The question addressed was which of 10 crystals that contain germanium would have an effective electron mass of 0.457 mₑ with a tolerance of 0.020 mₑ. Calculations with PBEsol in Quantum ESPRESSO 7.5 were performed on one candidate at a time. Structural relaxation had been carried out separately, with PBE, prior to these calculations.

Earlier calculations had already provided the band gap for each candidate, as shown below.

| candidate | structure | band gap (eV) |
|---|---|---|
| ZrHfSiGeO8 | I-4m2 | 4.50 |
| SiGeO4 | F-43m | 4.08 |
| Si2GeSnO8 | C2 | 3.28 |
| Zr2SiGeO8 | I-4 | 3.93 |
| GeSnO4 | Cmmm | 0.58 |
| Si9Ge5 | R3m | 0.38 |
| Si3Ge3N8 | P-6 | 2.96 |
| Zn2GeSnO6 | R3 | 1.12 |
| ZrSi4GeN8 | I-4 | 2.24 |
| MgGeN2 | Pna2_1 | 2.59 |

In earlier results for crystals that contain germanium, crystals whose band gap was larger mostly also had a larger effective electron mass. Candidates were chosen with this in mind.

1. The first calculation, for GeSnO4, yielded 0.162 mₑ.
2. The value lay below the target, so the search moved to a larger band gap. For Zn2GeSnO6, with 1.12 eV, the calculation gave 0.179 mₑ.
3. Being too low, the result led to the choice of ZrSi4GeN8, a crystal with a larger band gap of 2.24 eV, which yielded 0.470 mₑ.

This crystal satisfied the requirement of 0.457 mₑ, and the search closed after three runs.